Among 10 crystals that contain cadmium, the one with a formation energy of -0.31 eV/atom, within 0.07 eV/atom, was sought by calculating one candidate after another with PBEsol in Quantum ESPRESSO 7.5.

The candidates are listed below together with their mean atomic mass, known in advance.

```json
[
  {"candidate": "Ca2MgCdPd (Imm2)", "mean atomic mass (u)": 64.66},
  {"candidate": "Mg3ZnCd2O6 (P1)", "mean atomic mass (u)": 38.26},
  {"candidate": "CdSiO3 (Cm)", "mean atomic mass (u)": 37.70},
  {"candidate": "Mg3CdH5F3 (Amm2)", "mean atomic mass (u)": 20.61},
  {"candidate": "MgGa2In2CdO8 (Cm)", "mean atomic mass (u)": 45.27},
  {"candidate": "Ga2Cd4O7 (P6_3/mmc)", "mean atomic mass (u)": 53.93},
  {"candidate": "ZrCdO3 (cubic perovskite)", "mean atomic mass (u)": 50.33},
  {"candidate": "ZnCdCu4Pb2Te8 (Amm2)", "mean atomic mass (u)": 116.70},
  {"candidate": "Cd4Se3S (Pm-3m)", "mean atomic mass (u)": 89.83},
  {"candidate": "CdSiN2 (R-3m)", "mean atomic mass (u)": 42.13}
]
```

The choice of candidates was guided by a trend seen earlier for crystals that contain cadmium: where the mean atomic mass is higher, the formation energy is mostly higher as well.

For Ga2Cd4O7, the first candidate, the calculated formation energy is -1.26 eV/atom.

The value is too low, which points to a crystal with a higher mean atomic mass, and Cd4Se3S, whose mean atomic mass is 89.83 u, yields -0.47 eV/atom.

As the result falls short of the target, ZnCdCu4Pb2Te8, with a higher mean atomic mass of 116.70 u, is calculated next and gives -0.10 eV/atom.

After three runs, the search closes without finding the crystal. The rule that guided it, applied to the values obtained, calls for a mean atomic mass from 89.83 u to 116.70 u, but no remaining candidate has a mean atomic mass in that range. The closest value came from Cd4Se3S, which gave -0.47 eV/atom.